At which pressure does the volume per atom of ZrTiO4 (P-4m2) reach 10.176 Å³, within 0.030 Å³? Calculations with PBEsol in CP2K answer this. Runs are possible at 0, 3, 6 and 12 GPa and at no other setting.

A first run is made at 0 GPa, and it gives 10.485 Å³. The value so far is too high. Since pressure lowers the volume per atom, the next setting to try is 6 GPa, which gives 10.171 Å³. No more runs are needed, since this result is within the tolerance of the target.